Which of 11 crystals of space group Imm2 has a maximum zone-centre phonon frequency without LO shift of 752.03 cm⁻¹, within 6.00 cm⁻¹? The maximum zone-centre phonon frequency without LO shift is calculated with PBEsol in GPAW, one candidate at a time.

The mean atomic mass of each candidate is already known and is listed below.

```
candidate	mean atomic mass (u)
In3SbP2	88
Al3As2P	44
AlGaInAs3	73
GaIn2As3	87
AlNiCu	50
LaYAl2O6	38
Al2GaSbAs2	66
Mg3TeSeS	52
AlGa2SbAs2	73
TaNbAs2	106
AlGaInSb3	96
```

Earlier results for crystals of space group Imm2 show that those with a higher mean atomic mass mostly have a lower maximum zone-centre phonon frequency without LO shift. This guides the choice of the next candidate.

For the first candidate, AlGa2SbAs2, the result is 355.02 cm⁻¹.

The value falls short of the target. A crystal with a lower mean atomic mass is next, LaYAl2O6 with 38 u, and it gives 750.63 cm⁻¹.

This is the crystal sought. It was found after two runs.